Which of 17 carbon vacancies in crystals that contain carbon has a defect formation energy of 1.359 eV, within 0.100 eV? I calculate the defect formation energy with PET-OMAD-S in UPET, one candidate at a time.

Earlier calculations provide the maximum shift of a host atom for all candidates, as follows.

| candidate | crystal structure | defect | max. shift of a host atom (Å) |
|---|---|---|---|
| Si4GeSn2C5 | Cm | C vacancy (site 4 of 5), cell of 35 atoms | 0.95 |
| Zr2TaC | P6_3/mmc | C vacancy, cell of 31 atoms | 0.04 |
| NbSiC2 | R3m | C vacancy (next to 1 Nb and 3 Si), cell of 27 atoms | 0.33 |
| InC | rock salt | C vacancy, cell of 31 atoms | 0.08 |
| TaNb2C3 | I4/mmm | C vacancy (next to 2 Nb and 4 Ta), cell of 29 atoms | 0.09 |
| Nb2WCN2 | P3m1 | C vacancy, cell of 23 atoms | 0.02 |
| Ti3AlC | Pm-3m | C vacancy, cell of 34 atoms | 0.04 |
| Si5PbC6 | Pm | C vacancy (site 1 of 6), cell of 23 atoms | 0.45 |
| TiNbC2 | R-3m | C vacancy, cell of 27 atoms | 0.10 |
| Si3GeSnC3 | P3m1 | C vacancy (site 2 of 3), cell of 31 atoms | 1.27 |
| W2C | Pbcn | C vacancy, cell of 23 atoms | 0.07 |
| Hf2TiC3 | I4/mmm | C vacancy (next to 2 Hf and 4 Ti), cell of 29 atoms | 0.17 |
| TiTaC | Imma | C vacancy (next to 2 Ta and 4 Ti), cell of 23 atoms | 0.05 |
| Si2GeSnC2 | P3m1 | C vacancy (next to 4 Si), cell of 23 atoms | 1.32 |
| TiMoC | P3m1 | C vacancy, cell of 26 atoms | 0.10 |
| Hf3TiC2N2 | P4mm | C vacancy (next to 5 Hf and 1 Ti), cell of 31 atoms | 0.13 |
| TaSi3C4 | Cm | C vacancy (site 3 of 4), cell of 23 atoms | 1.44 |

In earlier results for carbon vacancies in crystals that contain carbon, the defect formation energy mostly went down when the maximum shift of a host atom went up. This guides the search.

The first candidate is the C vacancy in Zr2TaC, with a defect formation energy of 2.050 eV.

The result is above the target. Next is the C vacancy in NbSiC2, with a larger maximum shift of a host atom of 0.33 Å, which gives 1.381 eV.

That matches the target of 1.359 eV within the tolerance, and I stop after two runs.